We seek the strain along [0001] under uniaxial stress at which BaSi2 (CdI2 type) has a volume per atom of 25.747 Å³, within 0.040 Å³. The calculations use r2SCAN in the unnamed plane-wave code. Only the following settings can be computed: -2.4, -1.2, 0, +1.2 and +2.4 %.

At 0 %, the first run yields 25.556 Å³. The value so far is too low. We know that stretching a crystal usually gives it more volume. The next setting is therefore +2.4 %. It gives 25.968 Å³. Draw a straight line through the last two points. It meets the target near +1.1 %. At +1.2 %, the closest setting, we get 25.763 Å³. That lies within the tolerance. The search took three runs.